# Which of the crystals of space group P3m1 reaches the wanted density of states near the Fermi level

Among 12 crystals of space group P3m1, the one with a density of states near the Fermi level of 0.510 states/eV per atom, within 0.030 states/eV per atom, was sought by calculating one candidate after another with PBEsol in VASP. The following table gathers the volume per atom of the candidates, taken from earlier calculations.

\begin{tabular}{lr}
\hline
candidate & volume per atom (Å³) \\
\hline
LiCuO2 & 9.430 \\
TiTaC & 13.144 \\
Si4Ge3Sn & 22.550 \\
FeNiSbCl & 16.667 \\
CuBiSe2 & 26.041 \\
GaCuTeO & 18.139 \\
CoNi2Ru & 11.300 \\
HfNbSi & 18.470 \\
RuRe & 13.939 \\
InAuO2 & 16.505 \\
NiCuSbAs & 16.372 \\
In3Ni2Au2Sn3 & 20.493 \\
\hline
\end{tabular}

Among crystals of space group P3m1, a larger volume per atom has mostly gone along with a lower density of states near the Fermi level in earlier results, which served as a guide in this search.

Si4Ge3Sn is taken first, and its density of states near the Fermi level comes to 0.094 states/eV per atom. To raise the value, the search moves to a smaller volume per atom and takes FeNiSbCl (16.667 Å³), which gives 0.649 states/eV per atom. The two most recent results, joined by a straight line, point to a volume per atom near 18.140 Å³, and GaCuTeO, with 18.139 Å³ the closest of those left, gives 0.494 states/eV per atom. That matches 0.510 states/eV per atom within the tolerance, so this crystal is the one being looked for.